Finding the pressure that gives TiAl (P4/mmm) the wanted lattice parameter c

Which pressure gives TiAl (P4/mmm) a lattice parameter c of 4.049 Å, within 0.003 Å? Calculations with PBE in GPAW settle this. The workflow accepts only 0, 1.5, 3 and 6 GPa as settings, so the answer has to come from this list.

We begin with 0 GPa, which gives 4.065 Å.
So far the result is too high. We know that pressure usually shortens the lattice parameters, so the next run uses 1.5 GPa and gives 4.047 Å.
The result falls within the tolerance, and we stop after two runs.